## Longitudinal speed of sound among crystals that contain antimony

Using GFN1-xTB in tblite 0.8.0, we calculate the longitudinal speed of sound of 14 crystals that contain antimony one by one until we find a longitudinal speed of sound of 5.056 km/s within 0.070 km/s. As a guide we use the mean atomic mass, known for all candidates and listed below.

| candidate | structure | mean atomic mass (u) |
|---|---|---|
| AlGa3SbP3 | R3m | 56.4 |
| In6SbAs2P3 | P31m | 87.8 |
| Ga3InSbN3 | Pmm2 | 61.0 |
| Al2Ga2SbAsP2 | P-4 | 56.5 |
| AlGa3SbAs3 | Amm2 | 72.8 |
| Ga3InSbP3 | R3m | 67.3 |
| Ga6In2SbAsP6 | P1 | 64.4 |
| Ga7SbAs5P | R3m | 72.5 |
| Al2Ga5InSb2P6 | Fmm2 | 59.2 |
| Al7SbAs2P4 | Cm | 41.7 |
| Al6SbAsP4 | Cm | 40.2 |
| In6SbAsP4 | Cm | 84.1 |
| AlGa3SbAs3 | P3m1 | 72.8 |
| In4SbP3 | I-42m | 84.2 |

In earlier work on crystals that contain antimony, crystals with a higher mean atomic mass mostly had a lower longitudinal speed of sound. We rely on this trend, within crystals that contain antimony, to pick the next candidate.

Starting with Ga7SbAs5P, we find a longitudinal speed of sound of 4.358 km/s. With the value too low, the next choice is Al2Ga2SbAsP2, which has a lower mean atomic mass of 56.5 u and gives 5.090 km/s. So this is the crystal we were looking for.